**Determination of the strain along [100] under uniaxial stress at which Al2SeS (Pmn2_1) attains a specified volume per atom**

The question considered is which strain along [100] under uniaxial stress brings the volume per atom of Al2SeS (Pmn2_1) to 25.431 Å³, with a tolerance of 0.020 Å³. It is answered by PET-OMat-S calculations in UPET 0.3.1. Results exist for the settings -1.6, -0.8, 0, +0.8 and +1.6 % only. Intermediate settings were not computed.

The run at 0 %, the first of the series, gives 25.332 Å³. As stretching a crystal usually gives it more volume, and the value obtained so far was too low, the search continued with +1.6 %. The result was 25.500 Å³. A linear estimate from the last two results places the target near +0.94 %. The closest setting, +0.8 %, gives 25.444 Å³. As the result falls within the tolerance, the search is complete.